Finding a crystal with a given maximum zone-centre phonon frequency without LO shift among crystals that contain tantalum

We are looking for a crystal among 11 crystals that contain tantalum whose maximum zone-centre phonon frequency without LO shift is 241 cm⁻¹ to within 10 cm⁻¹. The maximum zone-centre phonon frequency without LO shift is calculated for one candidate after another, using r2SCAN in GPAW 26.7.0.

To guide the search, we can use the mean atomic mass of each candidate, which is already known and given in the table.

| candidate | structure | mean atomic mass (u) |
|---|---|---|
| ZrTaC2 | P4/mmm | 74 |
| TaNb3As2P2 | Pmm2 | 84 |
| TaCr | Cmmm | 116 |
| TaAlFe2 | Heusler | 80 |
| TaAs | I4_1md | 128 |
| TaNbP2 | P-6m2 | 84 |
| TaC | rock salt | 96 |
| TaCo3 | Cu3Au type | 89 |
| TaAl3 | Cmmm | 65 |
| TaFeSb | half-Heusler | 120 |
| TaNb3Bi2As2 | Pmm2 | 128 |

Our choice was guided by earlier results for crystals that contain tantalum, which show that those with a higher mean atomic mass mostly have a lower maximum zone-centre phonon frequency without LO shift.

First we calculate TaNb3As2P2, which gives 379 cm⁻¹. That is too high. The next candidate should have a higher mean atomic mass, so we choose TaCr, with 116 u, and obtain 237 cm⁻¹. With this result the crystal meets the requirement, and the search stops.